# Choosing the biaxial strain in the (100) plane that gives KAsO2 (Pbcm) a wanted band gap

This search concerns KAsO2 (Pbcm) and its band gap. The target is 5.66 eV, with a tolerance of 0.01 eV. The setting to vary is the biaxial strain in the (100) plane, and the runs use PBE0@PBE in GPAW 26.7.0. All structures had already been relaxed with PBEsol. This is a different method from the one used for the values. Runs can be carried out at -2, -1, 0, +1 and +2 % and at no other settings.

At 0 %, the first run gives 5.79 eV. This value is too high. One run does not show which way to go. A second run is therefore made at +1 %. It gives 5.83 eV.

The value moved away from the target. We therefore try -2 %, in the opposite direction. This gives 5.67 eV. This is within the tolerance of the target. The search stops here.